This memo sets out a search for the biaxial strain in the (010) plane giving Si5C7 (Cm) an in-plane stress of 3.603 GPa within 0.400 GPa, using r2SCAN calculations in the unnamed plane-wave code. Calculations can only be run at the following settings: -1, -0.5, +0.5 and +1 %.

The first run, at +0.5 %, gives 2.060 GPa.

Because more stretching needs more tensile stress, a value that is too low points towards +1 %. That setting is run next and yields 3.878 GPa.

+1 % gives 3.878 GPa, which satisfies the target. In total, two runs were needed.